At which biaxial strain in the (0001) plane does the maximum zone-centre phonon frequency without LO shift of Cd2HgSeS2 (P3m1) equal 261.5 cm⁻¹, within 0.4 cm⁻¹? Calculations with PBE in VASP settle it. Only -0.8, 0, +0.8 and +1.6 % can be used. Other settings are not available for runs.

A first calculation at 0 % gives 266.5 cm⁻¹. The result lies above the target. A second setting is needed to see the trend. At +0.8 %, the value is 263.8 cm⁻¹. The last two runs define a straight line. It meets the target near +1.48 %. The run is made at +1.6 %, the nearest setting, and gives 261.3 cm⁻¹. That is close enough to 261.5 cm⁻¹. No further runs are needed.